## The band gap of crystals that contain fluorine and the search for a specified value

The question addressed is which of 10 crystals that contain fluorine reaches a band gap of 7.8 eV, within 0.3 eV. The band gap is obtained candidate by candidate from revPBE calculations in Elk. The crystal structures used in these calculations had previously been relaxed with PBEsol.

The following table gives the known mean atomic mass for every candidate.

```
candidate  structure  mean atomic mass (u)
RbKCrF6        F-43m                  32.3
K2CrF6         Fm-3m                  27.1
BeF2        fluorite                  15.7
InF3            R-3c                  43.0
AgF        rock salt                  63.4
CaF2        fluorite                  26.0
ScInF6           R-3                  34.2
Rb2CrF6        Fm-3m                  37.4
AlF3       ReO3 type                  21.0
BeF2          P3_121                  15.7
```

The choice of candidates is guided by earlier results for crystals that contain fluorine, in which a higher mean atomic mass mostly accompanies a smaller band gap.

For BeF2 (P3_121), the first candidate, the band gap comes out as 8.8 eV. The value is above the target. A higher mean atomic mass is therefore sought, and CaF2 (26.0 u) is calculated next, giving 7.7 eV. This crystal therefore meets the target of 7.8 eV, and the search concludes after two runs.